## Setting the mean nearest-neighbour distance of FeCo2Pt (Cm) by means of strain along [001] under uniaxial stress

At which strain along [001] under uniaxial stress does the mean nearest-neighbour distance of FeCo2Pt (Cm) come to 2.5034 Å, within 0.0007 Å? The search answers this with EAM calculations in LAMMPS. Calculations are available only at -1.5, -0.75, 0, +0.75 and +1.5 %.

Run 1 is at 0 % and gives 2.5005 Å. A result that is too low calls for a change of setting. The change is chosen because stretching a crystal usually moves its atoms apart. +1.5 % is taken next. It yields 2.5039 Å. The target of 2.5034 Å is reached within the tolerance. The search ends after two runs.